### Setting the thickness of a film with (101) faces to reach a wanted minimum direct gap for NaGaTe2 (I4/mcm)

Let us find the thickness of a film with (101) faces at which NaGaTe2 (I4/mcm) reaches a minimum direct gap of 1.018 eV, to within 0.020 eV. We try settings one at a time, calculating each with CP2K at the PBEsol level. For this exercise, a calculation can be done at 7.8, 10.4, 13 and 15.5 Å, but not in between or beyond these values.

As a starting point we take 15.5 Å, which gives 0.717 eV.

We began at one end of the range and got a value below the target. The search can only continue in one direction now. Trying 10.4 Å gives 1.028 eV.

That is close enough to the target of 1.018 eV, and we can stop.